**Maximum zone-centre phonon frequency without LO shift of crystals of four elements: screening for a target value**

Task: among 13 crystals of four elements, find one with a maximum zone-centre phonon frequency without LO shift of 498.03 cm⁻¹ ± 20.00 cm⁻¹. Candidates are calculated one by one with MACE-MPA-0 in MACE 0.3.16.

Earlier calculations give the mean nearest-neighbour distance of all candidates. They are collected in the following table.

\begin{tabular}{lr}
\hline
candidate & mean nearest-neighbour distance (Å) \\
\hline
ZrGe2SnO6 (Fm-3m) & 2.2018 \\
CdHgPBr (Pmm2) & 2.5695 \\
Zr2HfTaN4 (P-6m2) & 2.2501 \\
Li3SbAs2O6 (C2/m) & 2.0595 \\
AlGaInSb3 (P3m1) & 2.7106 \\
Li4CdAu2Sn (R3m) & 2.8041 \\
CeTi2Sn2Sb (P4mm) & 2.9698 \\
ZrHf2Ti3N6 (Cm) & 2.1345 \\
CaHf2PbO6 (P4mm) & 2.1317 \\
ZrRu2PbO6 (P4/mmm) & 2.1096 \\
MnFe2NiGe2 (P3m1) & 2.4314 \\
Nb6AlSnC2 (Fm-3m) & 2.3138 \\
Hf2Si2SeS (P4mm) & 2.6414 \\
\hline
\end{tabular}

For crystals of four elements, a larger mean nearest-neighbour distance has mostly been found together with a lower maximum zone-centre phonon frequency without LO shift in earlier results. The next candidate was selected on this basis.

1. Starting with Zr2HfTaN4, a maximum zone-centre phonon frequency without LO shift of 623.21 cm⁻¹ is obtained.
2. To bring the value down, MnFe2NiGe2 is calculated (mean nearest-neighbour distance 2.4314 Å, larger): 251.59 cm⁻¹.
3. A straight line through the last two results puts the target at a mean nearest-neighbour distance of about 2.3112 Å. Of those left, Nb6AlSnC2 comes nearest (2.3138 Å) and gives 503.00 cm⁻¹.

With this result the search ends, since this crystal is the one being looked for.